We searched for the strain along [111] under uniaxial stress that gave MnAl (CsCl type) a volume per atom of 12.387 Å³, within 0.009 Å³. The calculations used TM in VASP. The available settings were -1.5, -0.75, 0, +0.75 and +1.5 %. No others could be used.

The first run was at +1.5 %. It gave 12.539 Å³.

We had a value that was too high. The physics was clear: stretching a crystal usually gives it more volume. So 0 % came next. Its result was 12.439 Å³.

A linear estimate put the target at about -0.78 %. The next run used -0.75 %, the nearest setting. Result: 12.387 Å³.

This was within the tolerance. The search stopped.